Among 9 crystals of space group R3m, I look for one with a minimum direct gap of 1.5 eV, within 0.1 eV, calculating one candidate at a time with r2SCAN in VASP. These values use structures that I first relax with PBEsol.

I start from the known mean atomic mass of the candidates, listed here.

| candidate | mean atomic mass (u) |
|---|---|
| Ge7Se4S3 | 66 |
| Li3AgPCl | 33 |
| Ge4SnTe4S | 95 |
| Al3In2As5 | 69 |
| Al4Ga3As2P5 | 44 |
| Ge5Te4Se | 95 |
| Ga3AlN4 | 37 |
| LaYCO | 64 |
| Zn3Hg2SeS4 | 80 |

Among crystals of space group R3m, a higher mean atomic mass mostly goes with a smaller minimum direct gap, according to earlier results. That guides which candidate I try.

I start with Zn3Hg2SeS4, which gives 0.2 eV. The result falls short, so a crystal with a lower mean atomic mass comes next. For Al4Ga3As2P5 (44 u) I get 1.7 eV. The value is too high. Next is LaYCO, with a higher mean atomic mass of 64 u, and it gives 0.2 eV. The search stops here. Going by the results and the rule that guides the search, the crystal we want has a mean atomic mass from 44 u to 64 u. No remaining candidate falls there, and the nearest value I find is 1.7 eV, for Al4Ga3As2P5.